### Volume per atom of Li2AuSn (F-43m) as a function of pressure

The aim here is to find the pressure at which Li2AuSn (F-43m) has a volume per atom of 15.48 Å³, within 0.05 Å³. The volume per atom was calculated with SCAN in VASP. The setting can take only the values 0, 1.5, 3, 4.5 and 6 GPa, and no other values were available for the calculations.

The first run, at 0 GPa, gives 16.37 Å³. Our value is too high. We know that pressure lowers the volume per atom, so the next setting to try is 1.5 GPa, and it yields 16.05 Å³.

The linear estimate based on the last two runs is about 4.2 GPa. At 4.5 GPa, the nearest setting available, the result is 15.51 Å³. This value is close enough to the target of 15.48 Å³, and no further runs are needed.